Goal: a band gap of 0.7 eV, within 0.1 eV, among 10 films that contain gallium. One candidate per run, calculated with PBE in VASP.

From earlier calculations, the candidates have the following values of mean nearest-neighbour distance:

| candidate | crystal structure | film | mean nearest-neighbour distance (Å) |
|---|---|---|---|
| AlGa2As2P(010) | Imm2 | 12.0 Å | 2.412 |
| Ga2In2AsP3(11-20) | R3m | 4.1 Å | 2.391 |
| Ga2SbAs(11-20) | P3m1 | 10.6 Å | 2.523 |
| Ga5Sb2As3(100) | C2 | 4.7 Å | 2.586 |
| AlGa2InAs4(11-20) | R3m | 6.2 Å | 2.499 |
| AlGa4P5(100) | Imm2 | 3.9 Å | 2.303 |
| Ga3Sb2P(110) | – | 13 Å, P at the surface | 2.554 |
| AlGa3AsP3(010) | Cm | 7.9 Å | 2.370 |
| Ga4InP5(100) | Imm2 | 7.9 Å | 2.378 |
| Ga4CdAs4Se(11-20) | R3m | 8.2 Å | 2.478 |

In earlier results on films that contain gallium, mean nearest-neighbour distances and band gaps mostly move in opposite directions, a larger mean nearest-neighbour distance going with a smaller band gap. The search relies on this. The search starts with Ga2In2AsP3(11-20), whose band gap comes out as 1.8 eV. This is too high, so the next candidate has a larger mean nearest-neighbour distance: Ga2SbAs(11-20), with 2.523 Å. It gives 0.7 eV. With this crystal the target 0.7 eV is met, and the search ends after two runs.